Degree of spin polarisation near the Fermi level across crystals that contain yttrium: finding a suitable candidate

Using PBEsol in GPAW, we calculate the degree of spin polarisation near the Fermi level of 15 crystals that contain yttrium one by one until we find a value within 4.00 % of 42.03 %.

From earlier calculations, the mean nearest-neighbour distance of each candidate is already known:

| candidate | structure | mean nearest-neighbour distance (Å) |
|---|---|---|
| BaY2MnO5 | Immm | 2.206 |
| YZrFe4 | F-43m | 2.628 |
| Y2NiO4 | I4/mmm | 2.072 |
| YVO3 | Imma | 2.022 |
| YGaFe3Bi | P-6m2 | 2.590 |
| YTiAl2O6 | P4/mmm | 1.963 |
| YFe2Ge2 | I4/mmm | 2.470 |
| CaY2CrO6 | R-3 | 2.015 |
| YCo5 | P6/mmm | 2.468 |
| BaY2CoO5 | Immm | 2.195 |
| Y2CoAg | P4/mmm | 2.930 |
| YCrGe2 | Cmcm | 2.545 |
| BaY2FeO5 | Immm | 2.202 |
| YNbFe4 | F-43m | 2.591 |
| YTiAl2O6 | R32 | 1.925 |

For crystals that contain yttrium, previous results indicate that the degree of spin polarisation near the Fermi level mostly falls as the mean nearest-neighbour distance rises: a larger mean nearest-neighbour distance tends to mean a lower degree of spin polarisation near the Fermi level. The choice of candidate follows this trend.

First up is YCrGe2, with a calculated degree of spin polarisation near the Fermi level of 4.21 %.

The result falls short, so we pick BaY2MnO5, with a smaller mean nearest-neighbour distance of 2.206 Å. Its result is 45.91 %.

This crystal meets the target of 42.03 % within the tolerance, so it is the one we were looking for, found after two runs.